The task is to pick out, among 10 gold-doped crystals, one with a change in volume per atom of 0.45 %, within 0.03 %. Each candidate is calculated in turn with PET-OMAD-S in UPET 0.3.1.

Earlier calculations already provide the distance to the site's neighbours of each candidate, listed in the table below.

```
candidate  crystal structure                      defect  mean distance to neighbours (Å)
Mg                       fcc  Au-doped, cell of 27 atoms                             3.06
LiAg7                  Fm-3m  Au-doped, cell of 32 atoms                             2.85
Cu2ZnSnS4                I-4  Au-doped, cell of 32 atoms                             2.43
V3Pd                   Pm-3n  Au-doped, cell of 32 atoms                             2.68
ZnTe                wurtzite  Au-doped, cell of 36 atoms                             2.68
PdSe                  P4_2/m  Au-doped, cell of 32 atoms                             2.48
PdPt3Si4                  Pm  Au-doped, cell of 32 atoms                             2.70
TiPt3               P6_3/mmc  Au-doped, cell of 32 atoms                             2.78
AgW4                  I4/mmm  Au-doped, cell of 25 atoms                             2.96
NiPdSi2               P2_1/m  Au-doped, cell of 32 atoms                             2.65
```

The choice is guided by a trend seen in earlier results for gold-doped crystals: those with a larger distance to the site's neighbours mostly have a smaller change in volume per atom.

To start with, Au-doped NiPdSi2 is calculated and gives 0.87 %. Being too high, the result points towards a larger distance to the site's neighbours, so Au-doped PdPt3Si4 is tried next. Its distance to the site's neighbours is 2.70 Å, and it yields 0.74 %. Joining the last two results with a straight line points to a distance to the site's neighbours of about 2.81 Å. Among those still untried, Au-doped TiPt3 (2.78 Å) is nearest, and its result is 0.44 %. That is within the tolerance, so this crystal is the one the search was looking for, found after three runs.